Target Fermi velocity among crystals of the NiAs type

Task: find which of 14 crystals of the NiAs type has a Fermi velocity of 6.7 ×10⁵ m/s, within 0.3 ×10⁵ m/s. The Fermi velocity is calculated for one candidate at a time with LDA in Quantum ESPRESSO. From earlier calculations, the candidates have the following values of volume per atom:

\begin{tabular}{lr}
\hline
candidate & volume per atom (Å³) \\
\hline
BP & 9.925 \\
AuHg & 21.340 \\
GaSi & 17.216 \\
PdSb & 19.758 \\
AlAs & 17.683 \\
PtSn & 19.553 \\
CrP & 11.642 \\
NiSe & 14.323 \\
NbN & 10.260 \\
CoSi & 11.713 \\
RhAs & 15.646 \\
SiGe & 17.276 \\
MgAu & 19.770 \\
ZrS & 16.779 \\
\hline
\end{tabular}

In earlier results on crystals of the NiAs type, volumes per atom and Fermi velocities mostly rise together, a larger volume per atom going with a higher Fermi velocity. The search relies on this. ZrS comes first and gives 4.0 ×10⁵ m/s. The result lies below the target, so the search moves to a larger volume per atom. MgAu, at 19.770 Å³, gives 10.2 ×10⁵ m/s. The linear estimate from the last two results is a volume per atom of about 18.082 Å³. The closest candidate left is AlAs, at 17.683 Å³, which gives 6.6 ×10⁵ m/s. With this crystal the target 6.7 ×10⁵ m/s is met, and the search ends after three runs.